The strain along [0001] under uniaxial stress at which Zr (hcp) reaches a chosen mean nearest-neighbour distance

The aim of this search is to find the strain along [0001] under uniaxial stress at which the mean nearest-neighbour distance of Zr (hcp) reaches 3.165 Å, within 0.001 Å. The question is answered with PET-OMAD-S calculations in UPET. For this question, the available settings are -0.5, 0, +0.5 and +1 %. Runs at any setting in between cannot be made.

The first calculation, at 0 %, gives 3.149 Å.

Stretching a crystal usually moves its atoms apart, as is known from physics. With the current value too low, this fixes the side on which the next setting lies, and +1 % was therefore run. Its result was 3.165 Å. With this result the target of 3.165 Å is met within the tolerance, and the search ends.